The question here is which biaxial strain in the (001) plane gives ZrHfO4 (Pc) a volume per atom of 11.194 Å³, within 0.020 Å³. It is answered by a series of PET-OMAD-S calculations in UPET. Calculations are available only at the settings -1.6, -0.8, 0, +0.8 and +1.6 %.

The initial run is made at 0 % and gives 11.067 Å³. At this stage the value was too low. It is known that stretching a crystal usually gives it more volume. The search therefore turned to +1.6 %, and the result was 11.299 Å³.

A straight line through the last two runs reaches the target at about +0.88 %. The nearest available setting is +0.8 %, which gives 11.182 Å³. That result is within the tolerance, and the search is complete after three runs.